### Finding the biaxial strain in the (11-20) plane at which MgSiO3 (R-3) reaches the wanted band gap

For MgSiO3 (R-3), the aim is to find the biaxial strain in the (11-20) plane at which the band gap becomes 8.879 eV, within 0.050 eV. This was done with TASK, using VASP 6.6.1. These values were computed on structures that had already been relaxed with HSE06. I should say that runs are possible at -3, -1.5, 0, +1.5 and +3 % and at nothing in between.

At +1.5 %, the first calculation gave 8.598 eV. That is too low, and from one run alone it isn't clear which way to go, so the second run was at +3 %. It gave 8.275 eV. Drawing a straight line through the last two results puts the target at roughly +0.2 %. The closest setting I could use was 0 %, and it gave 8.867 eV. That meets the target within the tolerance, so there was no need to go further. In all, the search used three runs.